Calculations with r2SCAN in VASP 6.6.1 were run to find the share of Ga replaced by Al that brings the band gap of Ga3InAs4 (Amm2) to 0.42 eV, within 0.06 eV. For this search, the permitted settings are 0, 16.7, 50, 83.3 and 100 % and no others.

The search begins at 50 %, which gives 0.93 eV. This is above the target, and one run does not show which way to go, so a second run is made at 83.3 %. It gives 1.14 eV. Turning the other way, to 16.7 %, yields 0.52 eV. Drawing a straight line through the last two results puts the target near 6 %, so the next run is at 0 %. It gives 0.38 eV. Since the result falls within the tolerance of the target, the search ends.